Adjustment of the energy of the first bright exciton of MgF2 (rutile) by variation of the biaxial strain in the (110) plane

This page records a search for the biaxial strain in the (110) plane that gives MgF2 (rutile) an energy of the first bright exciton of 9.660 eV, within 0.020 eV. All runs were made with G0W0+BSE in VASP 6.6.1. All structures had been relaxed beforehand, with r2SCAN. No settings other than 0, +1, +2 and +3 % are accessible for the runs.

A starting run at 0 % yields 10.118 eV. Too high a value was returned by the first run, made at an extreme setting. This left settings on a single side, of which +2 % was taken next. It gave 9.829 eV. The linear estimate from the last two runs is about +3.2 %. At +3 %, the closest setting available, 9.654 eV is obtained. With this, the target of 9.660 eV is met within the tolerance, and the search is ended.

A complete list of the runs described above is given in the following table, in order of execution.

| strain (%) | first bright exciton (eV) |
|---|---|
| 0 | 10.118 |
| 2 | 9.829 |
| 3 | 9.654 |